Finding the right biaxial strain in the (0001) plane for the volume per atom of V2CO (R-3m)

In this part we want to find the biaxial strain in the (0001) plane at which the volume per atom of V2CO (R-3m) reaches 8.86 Å³, within 0.03 Å³. To answer this we ran calculations with PBE in SIESTA. The runs were limited to -4.5, -3, -1.5 and 0 %, so no other settings were available to us.

We started at -3 % and got 9.02 Å³.

So far the value is too high. We know that stretching a crystal usually gives it more volume, so the next step was -4.5 %, which gave 8.85 Å³.

This is close enough to 8.86 Å³, and we are done after two runs.

Between the runs we made, exactly 8.86 Å³ should be reached near -4.41 %.